Finding the biaxial strain in the (10-10) plane that gives KIO3 (R3m) a chosen volume per atom

Which biaxial strain in the (10-10) plane gives KIO3 (R3m) a volume per atom of 17.075 Å³? The tolerance is 0.030 Å³. Runs with PET-OMAD-S in UPET settle this. Runs are available only at the following settings: -0.8, 0, +0.8 and +1.6 %.

The first run, at 0 %, gives 16.898 Å³. The value so far is too low. It is known that stretching a crystal usually gives it more volume. The next setting is chosen on the side this points to. That setting is +1.6 %. It gives 17.295 Å³. A linear estimate from the last two runs puts the target near +0.71 %. The run is made at +0.8 %, the closest setting. The result is 17.088 Å³. This is close enough to the target. No further runs are needed.